# Which of the crystals of space group R3 has the minimum direct gap I was after

I wanted to find, among 11 crystals of space group R3, one with a minimum direct gap of 6.935 eV give or take 0.100 eV. Each candidate was calculated in turn with GLLB-SC in GPAW 26.7.0. For the structures I used r2SCAN relaxations done in advance, with a different method from the one used here. These are the candidates and their mean atomic mass, which I already had.

| candidate | mean atomic mass (u) |
|---|---|
| ScInBi2O6 | 67.4 |
| ZnCdSn2O6 | 51.1 |
| ZnCdSi2O6 | 33.0 |
| ScGa2InO6 | 39.5 |
| Al2Se3 | 58.2 |
| Zr3Si3N8 | 33.6 |
| Zr3Ge3N8 | 43.1 |
| Cd3Se2S | 87.9 |
| CsKSnH6O6 | 26.2 |
| NaLiNb2O6 | 31.2 |
| Zn2SiSnO6 | 37.4 |

In earlier results for crystals of space group R3, the ones with a higher mean atomic mass mostly had a smaller minimum direct gap, which is what I used here. I began with Al2Se3. Its minimum direct gap comes out at 2.742 eV. The value is too low, so CsKSnH6O6 is tried next for its lower mean atomic mass of 26.2 u. It gives 6.972 eV. So this is the crystal I was looking for.